The question here is at which pressure the mean nearest-neighbour distance of V3GeN (Cmcm) reaches 2.076 Å, within 0.001 Å. We answer it with PET-MAD-S 1.6 calculations in UPET. The available settings are limited to 0, 2.5, 5, 7.5 and 10 GPa.

At 2.5 GPa, the first calculation yields 2.096 Å.

Our current value is too high, and pressure usually brings the atoms closer together. The search therefore moves to 7.5 GPa, which gives 2.082 Å.

Drawing a straight line through the last two results, we expect the target near 9.6 GPa. We take the closest available setting, 10 GPa, and get 2.076 Å.

That is within the tolerance, so the search ends here.